Wanted is the biaxial strain in the (100) plane at which the density of TiO2 (rutile) comes to 4.10 g/cm³, give or take 0.01 g/cm³. The answer comes from calculations with PBE in the unnamed code. Results can be obtained at -1.5, -0.75, 0, +0.75 and +1.5 % only.

The search starts at 0 %. The result is 4.15 g/cm³. So far the value is too high. It is known that stretching a crystal usually lowers its density. This points to +1.5 % as the next setting. The result is 4.10 g/cm³. The result is close enough to the target. No further runs are needed.